### Finding a wanted electron affinity among films that contain oxygen

Which of 9 films that contain oxygen has an electron affinity of 3.60 eV, within 0.08 eV? Each candidate is calculated in turn. The calculations use PBE0@PBE in GPAW. Relaxation of the structures was done first, with PBEsol.

For each candidate, the band gap is known from previous calculations. The table collects these values.

| candidate | crystal structure | film | band gap (eV) |
|---|---|---|---|
| LaTaO4(010) | C2/c | 17.1 Å | 6.476 |
| HfSnO4(010) | P2_1/m | 6.9 Å | 5.273 |
| Al4GeO8(001) | C2/m | 7.6 Å | 4.404 |
| MgO(110) | rock salt | 13.4 Å | 4.452 |
| CO2(0001) | P3_121 | 6.1 Å | 8.114 |
| Zr3S2O4(100) | – | 8 Å, S at the surface | 3.229 |
| HfSiO4(110) | F-43m | 5.8 Å | 3.479 |
| ZrGeO4(001) | I4_1/a | 5.3 Å | 6.364 |
| ZrO2(100) | Pca2_1 | 10.5 Å | 6.193 |

Earlier results for films that contain oxygen show a trend. Those with a larger band gap mostly have a smaller electron affinity. This guides the choice. The rule applies only to films that contain oxygen.

1. The search starts with Zr3S2O4(100). The result is 4.31 eV.
2. Too high. The next pick is MgO(110), whose band gap is larger, at 4.452 eV. The result is 1.92 eV.
3. The last two results define a straight line. It reaches the target at a band gap of roughly 3.592 eV. HfSiO4(110), at 3.479 eV, is the nearest remaining crystal. It yields 3.58 eV.

This is the crystal sought. The search is complete.